For ReO3 (ReO3 type), I look for the strain along [001] under uniaxial stress at which the density comes to 7.28 g/cm³, within 0.01 g/cm³, using r2SCAN in VASP. I can run the calculations at -1, 0, +1 and +2 % and at no other settings.

Starting at +2 %, I get a value of 7.17 g/cm³. The value so far is too low. Since stretching a crystal usually lowers its density, I move to 0 %, which gives 7.28 g/cm³. That result is close enough to 7.28 g/cm³, and the search ends after two runs.